From a pool of 10 crystals that contain carbon, one candidate at a time is calculated with PBE in the unnamed code, with the goal of finding a bulk modulus of 298.2 GPa to within 9.0 GPa.

Previously computed values of the formation energy are collected for all candidates in the following table.

```
candidate	formation energy (eV/atom)
TiNb3C2N2 (P-6m2)	-0.941
Cd2AgCCl (P4/mmm)	0.280
Si4GeC5 (P3m1)	-0.128
TiWC2 (P4/mmm)	-0.483
Zr3HfNb2C3N3 (P31m)	-1.096
TaSiC2 (P-4m2)	0.174
NbC (NiAs type)	-0.514
Ge2C (Fd-3m)	0.849
MoSiC2 (P3m1)	0.247
ScIn3C3 (P6_3/mmc)	0.533
```

The choice of candidates is guided by the observation, from earlier results for crystals that contain carbon, that a higher formation energy tends to coincide with a lower bulk modulus.

The search starts with ScIn3C3, yielding 111.5 GPa. The result is below the target, so TiNb3C2N2, with a lower formation energy of -0.941 eV/atom, is calculated next and gives 290.4 GPa. This crystal therefore meets the criterion of 298.2 GPa, and the search concludes after two runs.